# Identification of a crystal with a target mean nearest-neighbour distance among crystals of space group Fmm2 that contain germanium

Among 16 crystals of space group Fmm2 that contain germanium, the one with a mean nearest-neighbour distance of 2.642 Å, within 0.020 Å, was sought. The mean nearest-neighbour distance was calculated for one candidate at a time at the PET-OMat-S level with UPET 0.3.1.

The mean atomic mass of each candidate, which is already known, is listed in the following table.

```
candidate      mean atomic mass (u)
Co2Ni2Si7Ge                      42
Cu2GeP2Cl2                       48
LaNi2SiGe                        71
Li6Zn2Ir6GeSn                    95
Si2GeSn                          62
W5Si9Ge                          83
Ta10Si3Ge3                      132
W3Si4Ge2                         90
W3Si5Ge                          85
Si3Ge                            39
Si3Ge2C3                         33
Si3Ge4SnC8                       37
Si4Ge3Sn                         56
W2MoSi4Ge2                       80
SiGe4Sn3C8                       48
Ti2V2Si3Ge                       44
```

Candidates were selected with the help of earlier results for crystals of space group Fmm2 that contain germanium, which show that a higher mean atomic mass mostly coincides with a larger mean nearest-neighbour distance.

The search was started with Si3Ge, giving 2.377 Å. The value being below the target, the next candidate was LaNi2SiGe, which has a higher mean atomic mass (71 u). It gave 2.515 Å. Fitting a straight line to the last two results pointed to a mean atomic mass of about 100 u. Next was Li6Zn2Ir6GeSn, with 95 u, the nearest available. Result: 2.588 Å. A crystal with a higher mean atomic mass was required, since the result was too low. For Ta10Si3Ge3, with 132 u, the calculation yielded 2.642 Å. This crystal matches the target of 2.642 Å within the tolerance and was accordingly taken as the result of the search.